Candidate search for a given minimum direct gap among crystals of space group R-3m that contain oxygen

Target: a minimum direct gap of 7.390 eV, within 0.200 eV, among 13 crystals of space group R-3m that contain oxygen. Candidates are calculated one at a time with PBE0@PBE in GPAW. Before these calculations, all structures had been relaxed with PBEsol.

Known mean atomic mass for all candidates:

| candidate | mean atomic mass (u) |
|---|---|
| KTlO2 | 68.87 |
| ZrHfO4 | 55.62 |
| MgZnO2 | 30.42 |
| Cs2O | 93.94 |
| Sr3P2O8 | 34.83 |
| NaAlO2 | 20.49 |
| K2CaC2O6 | 21.66 |
| KYO2 | 40.00 |
| Zn2Al3GaO8 | 29.24 |
| Pb3P2O8 | 62.43 |
| Zn2AlIn3O8 | 45.01 |
| InAgO2 | 63.67 |
| NaRhO2 | 39.47 |

Guide for the choice: in earlier results on crystals of space group R-3m that contain oxygen, those with a higher mean atomic mass mostly had a smaller minimum direct gap.

The first candidate is MgZnO2, with a minimum direct gap of 5.567 eV.

The value is too low. NaAlO2, with a lower mean atomic mass of 20.49 u, comes next and gives 7.453 eV.

This meets the target. Result: NaAlO2, 7.453 eV, after two runs.